Finding, among crystals of space group P3m1 that contain sulfur, a crystal that meets a required band gap

The task is to find one of 13 crystals of space group P3m1 that contain sulfur whose band gap is 2.646 eV, within 0.100 eV. The band gap is obtained from calculations with LDA in FLEUR, made for a single candidate at a time. The crystal structures used here had been relaxed beforehand with PBEsol.

The table below lists the mean atomic mass, already known, for each of the candidates.

| candidate | mean atomic mass (u) |
|---|---|
| Zn3BeS4 | 42 |
| GaCuS2 | 49 |
| Zn2TeS | 73 |
| MgHgS2 | 72 |
| BeCd3Se2S2 | 71 |
| LaYS3 | 65 |
| Zn2BeS3 | 39 |
| LiInS2 | 46 |
| ZnCdSeS | 72 |
| Cd6TeSe3S2 | 92 |
| Zn3CdS4 | 55 |
| Mg3HgTe3S | 86 |
| MgZn2CdSe2S2 | 61 |

Earlier results for crystals of space group P3m1 that contain sulfur show that those with a higher mean atomic mass mostly have a smaller band gap. This guides the choice among the candidates.

1. The first candidate is Zn2TeS, whose band gap comes out as 0.154 eV.
2. To raise the result, a crystal with a lower mean atomic mass is chosen, namely Zn2BeS3 at 39 u, and it yields 2.641 eV.

That agrees with 2.646 eV within the tolerance, so this crystal is the one we were looking for.